The effective hole mass is to be calculated, candidate by candidate, for 11 crystals of three elements until one matches 1.4 mₑ within 0.1 mₑ. All runs use PBEsol in Quantum ESPRESSO.

For each candidate, the band gap is known from earlier calculations and is listed below.

| candidate | band gap (eV) |
|---|---|
| Mg4Te3S (Cm) | 1.81 |
| Ba4Se3S (Pm-3m) | 1.86 |
| KCu3O2 (R-3m) | 1.32 |
| CdPbSe2 (R3m) | 1.01 |
| YPO4 (I4_1/amd) | 5.97 |
| AlInAs2 (F-43m) | 0.58 |
| NaScO2 (I4_1/amd) | 3.53 |
| ZnPbSe2 (R3m) | 0.50 |
| NaGaTe2 (I-42d) | 1.43 |
| LiYS2 (R-3m) | 1.73 |
| Cd5Te4Se (R3m) | 0.33 |

Earlier results for crystals of three elements show that a larger band gap mostly goes with a larger effective hole mass, which guides the choice of candidates. For NaGaTe2, the first candidate, the effective hole mass comes out as 0.4 mₑ. To raise the result, the search moves to a larger band gap with NaScO2 (3.53 eV), which gives 1.4 mₑ. No further candidates need to be examined, since this crystal meets the tolerance.